Finding the pressure that gives ZrAg (P4/nmm) a chosen Fermi velocity

For ZrAg (P4/nmm), the Fermi velocity should reach 5.07 ×10⁵ m/s, within 0.02 ×10⁵ m/s. The pressure needed is found with PBEsol in the unnamed code. The choice is limited to 0, 3, 6, 9 and 12 GPa, since runs are possible only there.

The first run, at 9 GPa, gives 5.26 ×10⁵ m/s. A second run is needed to find the direction, as the value is too high. At 3 GPa it gives 5.07 ×10⁵ m/s. This meets the target of 5.07 ×10⁵ m/s within the tolerance after two runs.